## Selecting from crystals of space group R3m by density of states near the Fermi level

We seek, among 9 crystals of space group R3m, a crystal whose density of states near the Fermi level is 0.461 states/eV per atom to within 0.010 states/eV per atom. Each candidate is calculated in turn using r2SCAN in the unnamed code. The crystal structures were relaxed beforehand with PBE+D3(BJ).

Known values of the mean atomic mass for the candidates are as follows.

| candidate | mean atomic mass (u) |
|---|---|
| TaSe2 | 112.96 |
| ScCuAsCl | 54.72 |
| TaAsCl | 97.11 |
| ZrTiTe2N | 81.66 |
| TaAsBr | 111.93 |
| TaS2 | 81.69 |
| Mg2HgGeO4 | 48.23 |
| Mg2HgSnO4 | 53.99 |
| ZnCuAsBr | 70.94 |

Earlier results for crystals of space group R3m show that those with a higher mean atomic mass mostly have a higher density of states near the Fermi level. This guides the choice of the next candidate.

The first candidate is Mg2HgSnO4. Its density of states near the Fermi level comes out as 0.026 states/eV per atom. The result falls short of the target. We therefore choose TaAsCl, whose mean atomic mass is higher (97.11 u), and obtain 0.467 states/eV per atom. The search therefore ends with this crystal.